We look for a density of states near the Fermi level of 1.55 states/eV per atom, within 0.04 states/eV per atom, among 11 crystals that contain ruthenium, calculating one candidate at a time with optB88-vdW in SIESTA. All structures had first been relaxed with a separate method, PBEsol.

The mean atomic mass of every candidate is already known:

| candidate | structure | mean atomic mass (u) |
|---|---|---|
| NbRuO4 | Cmmm | 43.00 |
| SrRu2PbO6 | I-42m | 59.30 |
| CoRu2 | fluorite | 87.02 |
| Mn2CoRuGe2 | P-6m2 | 69.19 |
| Co2RuSi6 | P-3m1 | 43.05 |
| VRuO4 | Cmmm | 36.00 |
| CoIr2Ru | Cm | 136.11 |
| NaLaRu2O6 | P4/mmm | 46.00 |
| Ni3RuSi4 | R3 | 48.69 |
| Co3Ru | R-3m | 69.47 |
| NiRu5 | P-6m2 | 94.01 |

Earlier results show a rule for crystals that contain ruthenium: if the mean atomic mass is higher, the density of states near the Fermi level is mostly higher too. The choice follows this rule.

The calculation for NaLaRu2O6, the first candidate, gives 0.69 states/eV per atom.

This lies below the target. A crystal with a higher mean atomic mass comes next, namely CoRu2 (87.02 u), and the result is 1.54 states/eV per atom.

This crystal meets the target within the tolerance, and the search ends after two runs.